**Screening films that contain zinc by ionisation energy**

Which of 14 films that contain zinc has an ionisation energy of 5.529 eV, within 0.080 eV? The ionisation energy is calculated for one candidate at a time with PBEsol in VASP.

The mean nearest-neighbour distance of each candidate is known from earlier calculations. The table lists it.

```
candidate         crystal structure    film  mean nearest-neighbour distance (Å)
Zn2GeSn2O8(100)                C2/m   5.2 Å                                1.930
CaZn2SbAs(11-20)               P3m1   8.5 Å                                2.607
Zn5Te2Se3(100)                 Imm2   6.2 Å                                2.439
MgZnCdTe3(10-10)             P6_3mc  11.6 Å                                2.688
HfZnO3(11-20)                   R3c   5.3 Å                                1.945
Zn5SeS4(010)                     Cm   5.7 Å                                2.281
Zn3SeS2(11-20)                 P3m1   5.8 Å                                2.291
MgZnHgTe3(100)                 Imm2   8.9 Å                                2.683
Li2ZnGeO4(010)                 C2/m   7.3 Å                                1.896
Mg2Zn3S5(11-20)                 R3m   5.8 Å                                2.304
Mg4ZnO5(110)                   I4/m   4.7 Å                                1.999
MgZnO2(11-20)                   R3m   4.8 Å                                1.893
Zn3Te2Se(11-20)                P3m1   8.4 Å                                2.495
ZnCdAsI(11-20)                  R3m   6.6 Å                                2.489
```

Earlier results on films that contain zinc give a trend. Where the mean nearest-neighbour distance is larger, the ionisation energy is mostly lower. The choice of candidate follows it. The search starts with Zn3Te2Se(11-20). The result is 5.331 eV. That is too low. The next candidate has a smaller mean nearest-neighbour distance. It is Zn5Te2Se3(100), at 2.439 Å, and it gives 5.483 eV. This crystal matches the target. The search ends after two runs.